We want the biaxial strain in the (001) plane at which ZrTiO4 (I-4m2) has a band gap of 3.97 eV, give or take 0.02 eV, and find it with GLLB-SC in GPAW. For the structures, we used geometries relaxed with PBE. The set of possible runs is fixed: 0, +1.5, +3 and +4.5 %.

Starting at 0 %, the result is 4.32 eV. The first run used the setting at one end of the range, and its value came out too high. That leaves only the settings on one side, so +3 % is tried next. It gives 4.07 eV.

The linear estimate based on the last two results is about +4.2 %, so the next run is at +4.5 %, the nearest available setting. It gives 3.98 eV. That is close enough to the target of 3.97 eV, and the search stops after three runs.